Finding the strain along [110] under uniaxial stress at which BaZr2PbO6 (P4/mmm) has the volume per atom we want

Take BaZr2PbO6 (P4/mmm). We change its strain along [110] under uniaxial stress until the volume per atom is 15.159 Å³, within 0.020 Å³. The calculations are PET-OMat-S, done in UPET. There are runs at -3, -1.5, 0, +1.5 and +3 %. Those are the only settings we can use.

At 0 %, the first run gives 14.936 Å³.

Right now we are too low. From physics, stretching a crystal usually gives it more volume. So the next run should use +1.5 %. That run gives 15.039 Å³.

The last two runs define a straight line. That line reaches the target around +3.2 %. So we go to +3 %, which gives 15.146 Å³.

That is close enough to the target. The search took three runs.

Here are all the runs from above, in the order they were made.

```
strain (%)  volume per atom (Å³)
0                         14.936
1.5                       15.039
3                         15.146
```